This section searches 10 crystals of space group Imm2 for a minimum direct gap of 3.30 eV within 0.04 eV, calculating one candidate after another with PBE in VASP 6.6.1.

Known volume per atom of the candidates (earlier calculations):

```
candidate,volume per atom (Å³)
Al7Sb4P3,25.9
AlIn4AsP4,25.8
MgZn2O3,12.3
B3SbAs2,15.4
MgZn6O7,12.4
TiAl2PbO6,10.6
Y2Sc3In2N7,12.9
Hf3Si3N8,11.7
Mg2HgSe2S,26.8
AlB2N3,7.4
```

Earlier results for crystals of space group Imm2 show that those with a larger volume per atom mostly have a smaller minimum direct gap. This guides the choice of the next candidate.

MgZn2O3 is calculated first. Its minimum direct gap is 1.42 eV. Since the value lies below the target, AlB2N3 is chosen for its smaller volume per atom of 7.4 Å³. It yields 3.29 eV. With this result the crystal matches the target of 3.30 eV within the tolerance, and the search stops.